Solving for share of Te replaced by S at a prescribed density of PbTe (rock salt)

Target: a density of 7.992 g/cm³ within 0.030 g/cm³ for PbTe (rock salt). Variable: share of Te replaced by S. Calculations: PBEsol, Quantum ESPRESSO 7.5. The admissible settings are 0, 25, 50, 75 and 100 %, and no others.

Run 1 (75 %): 7.860 g/cm³.
The result falls short of the target. To find the direction, a second run is made at 100 %, giving 7.701 g/cm³.
Estimate (straight line, last two runs): 54 %. Available setting closest to it: 50 %, with 7.999 g/cm³.
This is close enough to the target, and the search ends here after three runs.